The mean nearest-neighbour distance of Li2S (antifluorite) is to be brought to 2.412 Å, within 0.002 Å, by choice of the shear strain between [110] and [001]. Runs at several settings are calculated with PBEsol in VASP 6.6.1. The runs are restricted to 0, +1.5, +3 and +4.5 %.

At 0 %, a value of 2.449 Å is found in the first run. Too high a value was returned by the first run, made at an extreme setting. This left settings on a single side, of which +1.5 % was taken next. It gave 2.436 Å. A straight line through the last two runs reaches the target at about +4.3 %. The nearest available setting, +4.5 %, gives 2.412 Å. This result is accepted, as it falls within the tolerance of the target. The search required three runs.